The aim was to find the biaxial strain in the (001) plane at which the mean nearest-neighbour distance of ZrTi3O8 (Immm) reached 1.9670 Å, within 0.0020 Å. This was answered with PET-OMat-S calculations in UPET. The set of settings was fixed in advance at -1, 0, +1 and +2 %, so runs could be made at these values only.

The search began at +1 %, which gave 1.9881 Å.

With the value so far too high, the search moved to the side indicated by the physics, because stretching a crystal usually moves its atoms apart. The run at -1 % gave 1.9658 Å.

This was close enough to 1.9670 Å, and the search was closed after two runs.